The question is at which biaxial strain in the (001) plane the mean nearest-neighbour distance of Ni2Pd2SiGe3 (Pm) reaches 2.391 Å, to within 0.001 Å. We answer it by calculation with PBE in CP2K 2026.2. The calculations are limited to a fixed set of settings, namely -3, -2, -1 and 0 %, and no values in between are available.

Starting at 0 %, we find 2.401 Å. The value so far is too high. Since stretching a crystal usually moves its atoms apart, the next setting should lie on the side this indicates, and so we take -1 %, which gives 2.397 Å. That moved toward the target without reaching it. The next run is further on, at -2 %, and gives 2.394 Å. A straight line through the last two runs reaches the target at about -3.0 %. The nearest available setting is -3 %, and it gives 2.391 Å. That meets the tolerance, and we can stop after four runs.

The following table gathers the runs from the preceding steps, kept in their original order.

```
strain (%)	mean nearest-neighbour distance (Å)
0	2.401
-1	2.397
-2	2.394
-3	2.391
```